Task: find which of 11 crystals of two elements has a maximum zone-centre phonon frequency without LO shift of 438.76 cm⁻¹ within 8.00 cm⁻¹, calculating the maximum zone-centre phonon frequency without LO shift with GFN1-xTB in tblite for one candidate at a time.

Known mean atomic mass of each candidate:

| candidate | structure | mean atomic mass (u) |
|---|---|---|
| VC | rock salt | 31.5 |
| GaAs | zinc blende | 72.3 |
| SiSn | P-6m2 | 73.4 |
| InAs | wurtzite | 94.9 |
| SiGe3 | P6_3mc | 61.5 |
| SiGe7 | P-43m | 67.1 |
| Si3Ge2 | C2/m | 45.9 |
| CrW7 | C2/m | 167.4 |
| SiSn | zinc blende | 73.4 |
| NbRu11 | R32 | 100.4 |
| Ti2N | CdI2 type | 36.6 |

Guide: for crystals of two elements, earlier results show a lower maximum zone-centre phonon frequency without LO shift mostly where the mean atomic mass is higher.

For Ti2N, tried first, the maximum zone-centre phonon frequency without LO shift comes out at 364.19 cm⁻¹. Below the target, so a lower mean atomic mass is needed: VC, at 31.5 u, gives 434.15 cm⁻¹. The result meets 438.76 cm⁻¹ within the tolerance, and this crystal is the one looked for.